H4SeCN2 (P2_12_12): vary pressure until the lattice parameter c is 5.67 Å (tolerance 0.01 Å). Calculated with rVV10 using the unnamed plane-wave code. Runs are available only at 0, 1, 2 and 3 GPa.

First run at 0 GPa gives 5.72 Å. The result is too high, and pressure usually shortens the lattice parameters. That points to 1 GPa, which was run next and gives 5.66 Å. This is within the tolerance around the target of 5.67 Å, so the search ends here after two runs.